At which biaxial strain in the (100) plane does the band gap of Si3SnO8 (C2/m) come to 4.25 eV, within 0.01 eV? We determine this with r2SCAN in GPAW. Calculations are possible at -0.5, 0, +0.5 and +1 % and at no intermediate or further settings.

A first calculation at 0 % gives 4.35 eV.

The value is too high. With only one run we cannot tell the direction, so we try -0.5 % as well and obtain 4.45 eV.

A straight line through the two latest results crosses the target near +0.50 %. We therefore calculate at +0.5 %, the nearest setting, and get 4.25 eV.

The result meets the target within the tolerance, and the search stops after three runs.